## Search over share of Te replaced by Se for a target Debye temperature in HgTe (zinc blende)

To find the share of Te replaced by Se at which the Debye temperature of HgTe (zinc blende) comes to 166 K within 1 K, we ran Stillinger-Weber calculations in LAMMPS. The possible settings were 0, 25, 50, 75 and 100 %, and runs were restricted to these.

The search began at 50 %. The result was 150 K. The value fell short of the target. To find the direction, we added a run at 0 % and obtained 138 K.

This moved away from the target. We went to the other side, to 75 %, and got 158 K. The last step went the right way but not far enough, so the next run was at 100 %, further on. It gave 166 K. This was close enough to 166 K, which ended the search after four runs.

The following table lists the runs in the order in which they were done.

```
share replaced (%)	elastic Debye temperature (K)
50	150
0	138
75	158
100	166
```